# Matching a target Debye temperature within a set of crystals that contain mercury

Our target is a Debye temperature of 134.87 K, within 2.00 K, among 12 crystals that contain mercury. Candidates are calculated one at a time with MACE-MPA-0+D3(BJ) in MACE.

The following table collects the volume per atom for each candidate, as obtained in earlier calculations.

```
candidate          volume per atom (Å³)
HgCdTe2 (Cm)                      35.22
Hg2GeSnAs3P (P1)                  25.70
Hg7Te5SeS (Cm)                    33.11
Cd3Hg3Se5S (P3m1)                 28.68
ZnCdHgTe3 (Cm)                    32.83
Hg2GeSnAsP3 (P1)                  24.27
Zn3Be2HgS6 (P3m1)                 18.57
ZnHgSe2 (P6_3mc)                  25.97
Cd4HgSe5 (P6_3mc)                 29.12
MgCd2HgTe4 (Cm)                   34.72
Zn3Hg3Te5S (P3m1)                 30.35
Hg3TeS2 (C2)                      26.20
```

Earlier work on crystals that contain mercury shows that their volume per atom and Debye temperature mostly move in opposite directions: a larger volume per atom tends to mean a lower Debye temperature. This informs our choice. The first candidate is Hg2GeSnAs3P, with a Debye temperature of 160.34 K. The value lies above the target, so we move to Cd3Hg3Se5S, whose larger volume per atom of 28.68 Å³ should help. It gives 139.28 K. Drawing a straight line through the last two points, we expect the target at a volume per atom of roughly 29.30 Å³. Cd4HgSe5, at 29.12 Å³, is the nearest of those remaining and gives 149.88 K. Against expectation, the value for Cd4HgSe5 moved away from the target, so the volume per atom is only part of the picture. We continue nonetheless. To bring the result down, we pick a crystal with a larger volume per atom, namely ZnCdHgTe3 (32.83 Å³), and obtain 155.76 K. The result for ZnCdHgTe3 moved away from the target, against the rule of thumb, so the volume per atom is not all that matters here. We continue the search. Being above the target, this calls for a candidate with a larger volume per atom. MgCd2HgTe4, at 34.72 Å³, gives 145.46 K. To bring the result down, we pick a crystal with a larger volume per atom, namely HgCdTe2 (35.22 Å³), and obtain 135.50 K. This is close enough to 134.87 K to satisfy the tolerance, and we take this crystal as the result.